The search looks among 10 crystals of space group I-4m2 for one with a formation energy of -0.696 eV/atom, within 0.100 eV/atom. Each candidate is calculated in turn with PBEsol in the unnamed plane-wave code.

The mean nearest-neighbour distance of every candidate is known from earlier calculations. It is listed in the following table.

```
candidate   mean nearest-neighbour distance (Å)
TiAl2Ir                                  2.7350
Cd3Te2Se                                 2.7311
LuScV2O8                                 1.7840
TiAl2Ag                                  2.7484
LaNb2InO7                                2.0554
HfTaNb2C4                                2.2315
Al2CuPSe2                                2.3733
LuScTa2O8                                1.8943
AlCuRu2                                  2.6223
GeSb2Te2S2                               2.8093
```

The search was guided by earlier results for crystals of space group I-4m2. In these, the formation energy is mostly higher where the mean nearest-neighbour distance is larger.

The search begins with LuScTa2O8, which gives -3.081 eV/atom. This is too low. A crystal with a larger mean nearest-neighbour distance is next. This is AlCuRu2, with a mean nearest-neighbour distance of 2.6223 Å. It gives -0.082 eV/atom. A straight line through the last two results puts the target at a mean nearest-neighbour distance of about 2.4733 Å. Of the remaining candidates, Al2CuPSe2 comes nearest, with 2.3733 Å. It gives -0.585 eV/atom. A linear estimate from the last two results gives a mean nearest-neighbour distance of about 2.3184 Å. The closest remaining crystal is HfTaNb2C4, at 2.2315 Å. Its result is -0.751 eV/atom. This is the crystal that was looked for. No further crystals were checked.